The task is to find the strain along [100] under uniaxial stress for which the band gap of In6TeSe2S3 (Cm) equals 0.27 eV, allowing 0.01 eV. Runs are done with LDA in VASP 6.6.1. Geometries: taken from a prior relaxation with PBE+D3(BJ). We are restricted to -3.6, -2.4, -1.2 and 0 %. Any other setting cannot be run.

The first calculation, at 0 %, comes out at 0.20 eV. A value below the target at the end of the range leaves only one direction open. The run with −2.4 % comes next and gives 0.33 eV. A straight line through the last two runs reaches the target at about −1.3 %. Nearest available setting is −1.2 %, which gives 0.27 eV. Inside the tolerance, so search finished. Total: three runs.